# Finding a crystal with a target ionisation energy among films that contain gallium

Candidate by candidate, LAK calculations in VASP test 15 films that contain gallium for an ionisation energy within 0.05 eV of 4.98 eV. All calculations start from crystal structures that PBEsol has already relaxed. Each candidate's band gap comes from earlier calculations and appears in the table below.

```
candidate           crystal structure                     film  band gap (eV)
Ga3In2As3P2(010)                 Imm2                    4.1 Å           1.56
AlGa2N3(010)                     Immm                    8.3 Å           1.70
GaInSb2(11-20)                   P3m1                    8.9 Å           1.18
Al2Ga3Sb5(11-20)                  R3m                    8.7 Å           0.92
GaInS2(100)                    Pmn2_1                    5.7 Å           1.01
AlGa2Sb2As(010)                  Imm2                    8.5 Å           0.99
Al2GaInP4(010)                     Cm                    7.9 Å           1.94
LiGaO2(100)                    Pna2_1                   13.5 Å           2.57
Ga5As4P(11-20)                    R3m                    7.9 Å           1.46
Al2GaInSb4(010)                    Cm                    8.8 Å           0.99
Ga2Se3(010)                        Cc                   17.5 Å           1.84
AlGaO3(11-20)                     R3c                    9.8 Å           2.90
Ga3SbAs2(11-20)                  P3m1                    8.3 Å           1.19
Ba3GaN3(0001)                  P6_3/m                   14.2 Å           0.76
Al2Ga2SbP2Cl3(100)                  –  10 Å, Sb at the surface           1.77
```

In earlier results for films that contain gallium, candidates whose band gap is larger mostly have an ionisation energy that is higher. This guides which one the search tries. For LiGaO2(100), the first candidate, the calculation returns 6.01 eV. To bring the value down, we try Al2GaInP4(010), with a band gap of 1.94 eV, which is smaller. It returns 5.96 eV. Since the value lies above the target, we choose Ga3SbAs2(11-20) for its smaller band gap, 1.19 eV. Its result is 5.01 eV. With 5.01 eV, Ga3SbAs2(11-20) hits the target of 4.98 eV. The search takes three runs.